# Screening crystals that contain yttrium for a target band gap

Here the question is which crystal among 10 crystals that contain yttrium reaches a band gap of 3.234 eV, within 0.100 eV. We calculate the band gap candidate by candidate with WC in SIESTA 5.4.2. The following table shows the formation energy for each candidate, as obtained in earlier calculations.

| candidate | formation energy (eV/atom) |
|---|---|
| LaYO3 (P3m1) | -3.71 |
| YMgPt (P-62m) | -0.94 |
| YTaPb2O6 (P4/mmm) | -2.42 |
| Y3Au3Se4S2 (R3) | -1.06 |
| BaCaY2Mg8 (P3m1) | -0.08 |
| YTi3N4 (Pm-3m) | -1.93 |
| YIn2N3 (P-3m1) | -0.71 |
| YAlPt (P-62m) | -1.14 |
| Na2YTe2F (Cmmm) | -1.71 |
| YNbO4 (P2/c) | -3.32 |

Among crystals that contain yttrium, earlier results show that the band gap is mostly smaller when the formation energy is higher, which gives us a sensible order in which to test the candidates. We begin the search with Na2YTe2F, obtaining a band gap of 0.812 eV. Since we are below the target, the next candidate should have a lower formation energy. We choose LaYO3, whose formation energy is -3.71 eV/atom, and get 3.953 eV. A straight line through the last two results puts the target at a formation energy of about -3.25 eV/atom. Of the candidates left, YNbO4 is closest, at -3.32 eV/atom. It gives 3.246 eV. This crystal is therefore the one we were looking for, and the search ends here.